The shear strain between [001] and [110] at which Ca4Bi2O (I4/mmm) reaches a chosen band gap

At which shear strain between [001] and [110] does Ca4Bi2O (I4/mmm) have a band gap of 0.63 eV, within 0.01 eV? To find out, we run LDA calculations in GPAW at several settings. All structures had been relaxed with HSE06 before the properties were calculated with a different method. Calculations are available only at 0, +2.25, +4.5 and +6.75 %, so the answer has to be chosen from among these settings.

We begin at 0 % and obtain 0.79 eV. We started at one end of the available settings, and the value there is too high. Only the settings on the opposite side can help, so the next run uses +4.5 % and yields 0.70 eV. Drawing a straight line through the last two results, we expect the target near +8.0 %. We therefore run at +6.75 %, the closest available setting, and obtain 0.63 eV. This meets the target of 0.63 eV within the tolerance, which ends the search.